Among 12 crystals that contain oxygen, we look for a density of 5.60 g/cm³. A deviation of up to 0.20 g/cm³ is accepted. Candidates are calculated one by one with PW91, using GPAW.

Known in advance: the mean atomic mass of each candidate. Here it is:

```json
[
  {"candidate": "GeO2", "structure": "P3_221", "mean atomic mass (u)": 34.88},
  {"candidate": "La2ScAlO6", "structure": "P4/mmm", "mean atomic mass (u)": 44.58},
  {"candidate": "SiGeO4", "structure": "Cmmm", "mean atomic mass (u)": 27.45},
  {"candidate": "SiO2", "structure": "I-42d", "mean atomic mass (u)": 20.03},
  {"candidate": "ZrO2", "structure": "P4_2/nmc", "mean atomic mass (u)": 41.07},
  {"candidate": "ScGa3O6", "structure": "R3", "mean atomic mass (u)": 35.01},
  {"candidate": "Bi2SeO2", "structure": "I4/mmm", "mean atomic mass (u)": 105.79},
  {"candidate": "MoTeO6", "structure": "P4mm", "mean atomic mass (u)": 39.94},
  {"candidate": "Ba2SrO3", "structure": "P-3m1", "mean atomic mass (u)": 68.38},
  {"candidate": "CdO", "structure": "zinc blende", "mean atomic mass (u)": 64.20},
  {"candidate": "PbTiO3", "structure": "cubic perovskite", "mean atomic mass (u)": 60.61},
  {"candidate": "MgZnO2", "structure": "P4/mmm", "mean atomic mass (u)": 30.42}
]
```

We use a trend from earlier results. In crystals that contain oxygen, the density is mostly higher when the mean atomic mass is higher. The search begins with ZrO2, which gives 5.98 g/cm³. Since the result is too high, we choose a crystal with a lower mean atomic mass. This is ScGa3O6, at 35.01 u. Its result is 5.48 g/cm³. That matches the target. The search stops here.